Target: in-plane stress of LuYSe2F2 (R-3m) equal to 1.6 GPa, within 0.3 GPa. The biaxial strain in the (0001) plane needed is found from PBEsol calculations in SIESTA. The available settings are limited to -1.6, -0.8, +0.8 and +1.6 %.

The first run is made at +0.8 %. Result: 1.1 GPa. The value so far is too low. Since more stretching needs more tensile stress, the next setting was taken on the side this indicates: +1.6 %, which gave 2.4 GPa. The target of 1.6 GPa is bracketed by the results for +0.8 % and +1.6 %, and these settings are neighbours, but both results are outside the tolerance. The search therefore ends without a setting. The closest result is 1.1 GPa, obtained with +0.8 %. A straight line between the two results gives about +1.11 %.